The aim is to find the biaxial strain in the (001) plane at which the in-plane stress of CeNi4Si (Cmmm) reaches 1.7 GPa within 0.3 GPa. Each run uses SevenNet-l3i5 in SevenNet. Only the settings -1.5, -0.75, +0.75 and +1.5 % are available for calculation.

At -0.75 %, the first run yields -1.8 GPa. The search has so far given a value that is too low. We used the fact that more stretching needs more tensile stress to choose the next setting. That setting is +0.75 %. The result is 1.6 GPa. At +0.75 %, the result of 1.6 GPa meets the target. This required two runs.